# Finding the strain along [010] under uniaxial stress that gives Sc4In3N7 (C2/m) the wanted minimum direct gap

Here's the question: at which strain along [010] under uniaxial stress does the minimum direct gap of Sc4In3N7 (C2/m) reach 2.865 eV, to within 0.004 eV? We answer it with HSE06 calculations in the unnamed code. One thing to keep in mind is that the structures were relaxed beforehand with a different method, PBE. Before guessing, remember that the setting can only be -2, -1, 0, +1 and +2 %, because those are the runs we are able to do.

First we try 0 %, which gives 2.877 eV. That's too high, and from one run we can't tell which way to move, so the next run is at +2 %. It gives 2.838 eV. If the change were linear, the target would be at about +0.6 %. Nearest to that is +1 %, and the run there gives 2.856 eV. So the search ends without a hit. 0 % and +1 % are neighbours, and 2.865 eV falls between their results, but neither is within the tolerance. The closer one is +1 %, at 2.856 eV. A straight line between the two reaches 2.865 eV at about +0.6 %.